Among 9 crystals of space group Cm that contain antimony, the aim is to find a crystal with a density of states near the Fermi level of 0.459 states/eV per atom, within 0.010 states/eV per atom. The calculations use PBEsol in VASP 6.6.1 and treat one candidate at a time.

The table below collects the mean nearest-neighbour distance of the candidates, as found in earlier calculations.

| candidate | mean nearest-neighbour distance (Å) |
|---|---|
| WMoSb2P2 | 2.476 |
| Bi2Sb2P3Cl3 | 2.517 |
| Cu3Sn2Sb2 | 2.673 |
| Al4SbN3 | 1.974 |
| GeSn2Sb | 2.823 |
| Ni3AgSn2Sb | 2.527 |
| Ga3SbPN | 2.151 |
| Ga3BSb3N | 2.130 |
| Al2Ga3Sb3N2 | 2.163 |

The search is guided by earlier results for crystals of space group Cm that contain antimony, in which those with a larger mean nearest-neighbour distance mostly also have a higher density of states near the Fermi level. The search starts with Al2Ga3Sb3N2, which gives a density of states near the Fermi level of 0.181 states/eV per atom. This is below the target, and GeSn2Sb is chosen next for its larger mean nearest-neighbour distance of 2.823 Å. It yields 0.454 states/eV per atom. This matches the target of 0.459 states/eV per atom, so the search stops with this crystal.